Among 8 crystals that contain oxygen, one with a Young's modulus of 164 GPa within 4 GPa is sought. Candidates are calculated one after another using PBE+U in the unnamed plane-wave code. The volume per atom of every candidate is known from earlier calculations and is given in the following table.

\begin{tabular}{lrr}
\hline
candidate & structure & volume per atom (Å³) \\
\hline
SnSiO4 & F-43m & 22.78 \\
ScGaCu2O4 & P-3m1 & 12.31 \\
HfPbO3 & cubic perovskite & 14.46 \\
Li2ZrWO6 & P4/m & 11.91 \\
La2ZrPbO6 & R-3 & 16.79 \\
PbZrO3 & cubic perovskite & 14.67 \\
La2HfPbO6 & R-3 & 16.67 \\
AlGaCu2O4 & P-3m1 & 10.93 \\
\hline
\end{tabular}

Earlier calculations on crystals that contain oxygen indicate that volume per atom and Young's modulus mostly move in opposite directions: a larger volume per atom usually accompanies a lower Young's modulus. The candidates are chosen accordingly. For the first candidate, La2ZrPbO6, the calculation gives 111 GPa. As the result falls short of the target, the next candidate has a smaller volume per atom. This is ScGaCu2O4, at 12.31 Å³, which gives 125 GPa. Since the result is too low, AlGaCu2O4 is chosen next for its smaller volume per atom (10.93 Å³). Its calculation yields 165 GPa. This crystal is therefore the one sought, and the search ends.